Here we search for the strain along [100] under uniaxial stress that brings the density of Sr2TiNbO6 (P4/mmm) to 5.28 g/cm³ within 0.01 g/cm³, using PBE in VASP. We can only run the calculation at the following settings: -1.6, -0.8, 0, +0.8 and +1.6 %.

We begin with 0 %, which gives 5.32 g/cm³. The value so far is too high. Since stretching a crystal usually lowers its density, the next run uses +0.8 %, which gives 5.30 g/cm³. Drawing a straight line through the last two points, we expect the target at about +1.60 %. At +1.6 %, the nearest setting we can use, the result is 5.27 g/cm³. That is within the tolerance, and the search ends here.